Which of 13 films with (001) faces that contain tungsten has a surface energy of 3.448 J/m², within 0.100 J/m²? To find out, the surface energy was calculated for one candidate after another with PBE in CP2K 2026.2. Values of the mean nearest-neighbour distance from earlier calculations are available for all the candidates and are listed in the table.

```
candidate       crystal structure    film  mean nearest-neighbour distance (Å)
WSiGe(001)                   Cmcm   4.6 Å                                2.543
W2Mo(001)                    Fmmm  20.2 Å                                2.712
ReW2(001)                    Fmmm  13.3 Å                                2.676
TiIr2WO8(001)                Immm   9.8 Å                                1.953
W3Mo2Si10(001)               Fmmm  11.4 Å                                2.548
Ag4WO4(001)                I4/mmm   9.7 Å                                2.119
NbW2(001)                  I4/mmm   9.7 Å                                2.696
W2MoSi6(001)                 C222  19.8 Å                                2.525
TaW2(001)                    Fmmm   6.8 Å                                2.760
TiWO4(001)                   P2/c   4.9 Å                                1.872
NiW2(001)                  I4/mmm   8.3 Å                                2.471
WMo(001)                     Imma  13.3 Å                                2.695
WGe2(001)                  I4/mmm   4.1 Å                                2.687
```

Previous results indicate that, for films with (001) faces that contain tungsten, those with a larger mean nearest-neighbour distance tend to have a higher surface energy as well. I used this to select the candidates.

For the first candidate, TiWO4(001), the surface energy is 0.716 J/m².

The result falls short of the target, so W2MoSi6(001) was chosen for its larger mean nearest-neighbour distance (2.525 Å). It gives 2.009 J/m².

Since the result is too low, I moved to TaW2(001), whose mean nearest-neighbour distance is larger at 2.760 Å, and this gives 3.366 J/m².

This meets the target: TaW2(001) gives 3.366 J/m², after three runs altogether.